Which strain along [001] under uniaxial stress gives Ti2Ta2NbVC6 (Amm2) a mean nearest-neighbour distance of 2.0883 Å, to within 0.0040 Å? We find out by calculating with r2SCAN in VASP. Here the calculations cover -4.5, -3, -1.5 and 0 % and no other settings.

At 0 %, our first calculation gives 2.1430 Å. Right now we are too high. Here the physics helps: stretching a crystal usually moves its atoms apart. That points us to −1.5 %, which gives 2.1190 Å. A straight line through our last two results says about −3.4 %. We pick −3 %, the setting nearest to it, and get 2.0887 Å. This one lands close enough to 2.0883 Å, inside the tolerance, and the search ends.